The aim is to find the biaxial strain in the (0001) plane at which Zn2CdS3 (P3m1) has a maximum zone-centre phonon frequency without LO shift of 319 cm⁻¹, to within 1 cm⁻¹. The runs use PBE in VASP. Only a fixed set of settings can be run here: -2.4, -1.2, 0, +1.2 and +2.4 %.

At -1.2 %, the result is 328 cm⁻¹. That is too high. One run alone does not tell which way to go, so the next is at -2.4 %. It gives 333 cm⁻¹. The linear estimate from the last two runs is about +1.0 %. The closest available setting is +1.2 %, and it gives 320 cm⁻¹. That is within the tolerance, so the search stops here.